# Screening crystals of four elements for a target transverse speed of sound

To find which of 10 crystals of four elements reaches a transverse speed of sound of 2.106 km/s within 0.080 km/s, candidates are calculated in turn with PBE in the unnamed plane-wave code. The table below gives the volume per atom of each candidate, taken from earlier calculations.

\begin{tabular}{lr}
\hline
candidate & volume per atom (Å³) \\
\hline
Mg3ZnSn2O8 (R-3m) & 11.737 \\
ZrHfGe2O8 (I-4) & 10.699 \\
SrHgPCl (Pmm2) & 29.447 \\
CaLaBi2O6 (Fm-3m) & 17.065 \\
Zn2Ge2As3P (C2) & 22.670 \\
TiVW2O8 (Immm) & 10.943 \\
Cs2NaMoF6 (Fm-3m) & 18.221 \\
YAlGa4N6 (Cm) & 12.498 \\
YGaIn2N4 (Cm) & 15.529 \\
AlGa2B3P6 (Cm) & 16.131 \\
\hline
\end{tabular}

Previous work on crystals of four elements indicates that a larger volume per atom usually accompanies a lower transverse speed of sound. This relation helps decide which candidate to try next.

The first calculation, for Mg3ZnSn2O8, yields a transverse speed of sound of 3.474 km/s. As the result exceeds the target, we turn to a crystal with a larger volume per atom, namely Zn2Ge2As3P (22.670 Å³), which yields 2.868 km/s. To bring the value down toward the target, we move to a larger volume per atom with SrHgPCl, whose volume per atom is 29.447 Å³. Its result is 1.470 km/s. The search for a crystal with a target of 2.106 km/s stops here without a result. Judging from the computed values and the guiding rule, such a crystal would need a volume per atom between 22.670 Å³ and 29.447 Å³, and no candidate left to try lies in that interval. The nearest value came from SrHgPCl, which reached 1.470 km/s.